## Finding a target Debye temperature among crystals that contain strontium

Which of 12 crystals that contain strontium has a Debye temperature of 243.62 K, within 10.00 K? To find out, the Debye temperature is calculated for one candidate at a time with PBEsol in GPAW.

The table below lists, for each candidate, the volume per atom obtained in earlier calculations.

```json
[
  {"candidate": "SrS (rock salt)", "volume per atom (Å³)": 26.75},
  {"candidate": "SrAlGaSe4 (P4/nbm)", "volume per atom (Å³)": 26.04},
  {"candidate": "SrHfO3 (cubic perovskite)", "volume per atom (Å³)": 13.93},
  {"candidate": "SrTi2PbO6 (Pmm2)", "volume per atom (Å³)": 12.16},
  {"candidate": "Sr4SeS3 (Pm-3m)", "volume per atom (Å³)": 27.53},
  {"candidate": "SrH2 (Pnma)", "volume per atom (Å³)": 14.21},
  {"candidate": "SrCo2 (cubic Laves)", "volume per atom (Å³)": 16.49},
  {"candidate": "SrB6 (Pm-3m)", "volume per atom (Å³)": 10.38},
  {"candidate": "SrCuO2 (P4/mmm)", "volume per atom (Å³)": 13.04},
  {"candidate": "Sr2SnPbO6 (Fm-3m)", "volume per atom (Å³)": 14.16},
  {"candidate": "SrCrO2 (P4/mmm)", "volume per atom (Å³)": 13.26},
  {"candidate": "BaSrTe2O6 (Pm)", "volume per atom (Å³)": 17.20}
]
```

Earlier results for crystals that contain strontium show that those with a larger volume per atom mostly have a lower Debye temperature. This trend guides the choice of which candidate to try next.

Our first calculation is for Sr2SnPbO6, and it returns a Debye temperature of 435.39 K. That result is too high, so a crystal with a larger volume per atom comes next: BaSrTe2O6, whose volume per atom is 17.20 Å³. It gives 234.27 K. This is within the tolerance around the target of 243.62 K, so the crystal sought has been found.